For Mg5HgTe5S (Cm), a volume per atom of 28.368 Å³ is wanted, within 0.300 Å³. The share of Te replaced by Se that gives it is found from PBEsol calculations in SIESTA. The runs are limited to 0, 40, 60, 80 and 100 %.

The search is started at 0 %. The result is 31.991 Å³.

Too high a value was returned by the first run. That run had been made at an extreme setting. For this reason the remaining candidates all lie on one side, and 60 % is taken next. The result is 28.553 Å³. This is within the tolerance, and the search ends.